I looked for the share of In replaced by Al at which ScIn2N3 (Cc) has a lattice parameter b of 5.79 Å, within 0.03 Å. The runs used MACE-MPA-0 in MACE 0.3.16. Keep in mind that the settings are limited to 0, 25, 50, 75 and 100 %.

First I tried 50 %. The result was 5.87 Å. That was above the target, and one run can't show the direction. A second run at 0 % gave 6.18 Å. That went the wrong way. So I tried 75 %, on the other side. It gave 5.74 Å. I could not reach 5.79 Å. The neighbouring settings 50 % and 75 % bracket it, but both results are outside the tolerance. 75 % is closest, with 5.74 Å. A straight line between them crosses the target near 65 %.